Pressure needed for the target lattice parameter a of FePd2Pt (Heusler)

Goal: the pressure at which the lattice parameter a of FePd2Pt (Heusler) reaches 6.1723 Å, within 0.0040 Å. Calculations with PET-OMat-S in UPET 0.3.1 answer this. Runs are possible only at 0, 2, 4, 6 and 8 GPa.

We start at 6 GPa and obtain 6.1483 Å. So far the result is too low, and pressure usually shortens the lattice parameters. The search therefore moves to 2 GPa, giving 6.1926 Å.

A linear estimate from the last two runs puts the target near 3.8 GPa. We run at 4 GPa, the closest available setting, and get 6.1700 Å. That lies within tolerance of the target of 6.1723 Å. The search ends after three runs.